# Setting the electron mean free path at 300 K of YB2 (P6/mmm) through the choice of biaxial strain in the (10-10) plane

We look for the biaxial strain in the (10-10) plane that brings the electron mean free path at 300 K of YB2 (P6/mmm) to 10.20 nm, to within 0.06 nm, with r2SCAN calculations run in the unnamed plane-wave code. The available settings are -1.5, -0.75, 0, +0.75 and +1.5 %, and no others.

At 0 %, the first result is 9.72 nm.

Too low. With a single point the direction is unknown, so we try −0.75 %, which gives 9.98 nm.

A straight line through the last two results points to roughly −1.38 %. We take −1.5 %, the nearest setting available, and get 10.18 nm.

That meets the target 10.20 nm within the tolerance. Search complete after three runs.

For reference, the following table collects the runs described above in the order in which they were made.

| strain (%) | electron mean free path at 300 K (nm) |
|---|---|
| 0 | 9.72 |
| −0.75 | 9.98 |
| −1.5 | 10.18 |